Using PBE in VASP, we search for the biaxial strain in the (001) plane at which the density of Si5GeN8 (Pm) equals 3.55 g/cm³ within 0.01 g/cm³. Calculations can be run at -3, -1.5, 0, +1.5 and +3 % and at no other settings.

The first run, at 0 %, gives 3.52 g/cm³. So far the result is too low, and stretching a crystal usually lowers its density. The search therefore moves to −3 %, giving 3.67 g/cm³. Since the target falls between −3 % and 0 %, we try −1.5 % and get 3.59 g/cm³. Neither −1.5 % nor 0 %, adjacent among the available settings, comes within tolerance of the target, although 3.55 g/cm³ lies between their results. The nearer one is 0 % (3.52 g/cm³). Interpolating linearly, the target would be reached at about −0.6 %.

All runs described above, in the order made:

```
strain (%)  density (g/cm³)
0                      3.52
−3                     3.67
−1.5                   3.59
```